This entry records a search among 15 crystals that contain ruthenium for a density of states near the Fermi level of 0.62 states/eV per atom, within 0.04 states/eV per atom. I run LDA in FLEUR for one candidate at a time. The crystal structures were relaxed beforehand with PBEsol, not with the method used here.

The mean atomic mass is already known for every candidate and is listed below.

```
candidate  structure  mean atomic mass (u)
TaRu       CsCl type                   141
TiRu2MoN4       P3m1                    50
NiRu2       fluorite                    87
CoNiRuSi6       Imm2                    43
RuMo          P4/mmm                    99
TiRuMo2N4       P3m1                    50
TiRu2Mo       P4/mmm                    86
CrAlRu2      Heusler                    70
MnAl2Ru       P4/mmm                    52
Hf2Ru3N5      I4/mmm                    73
HfRu2N3        P-3m1                    70
AgRu         WC type                   104
RuMo2      CdI2 type                    98
CuRu3         P4/mmm                    92
TiTaRu2       P4/mmm                   108
```

In earlier results for crystals that contain ruthenium, the mean atomic mass and the density of states near the Fermi level mostly rise together, with a higher mean atomic mass usually meaning a higher density of states near the Fermi level. This guides my choice.

1. The first candidate is CrAlRu2, and its density of states near the Fermi level comes out as 0.79 states/eV per atom.
2. The result is too high. Next is MnAl2Ru, whose mean atomic mass is lower at 52 u, and it gives 0.64 states/eV per atom.

This is the crystal I was looking for.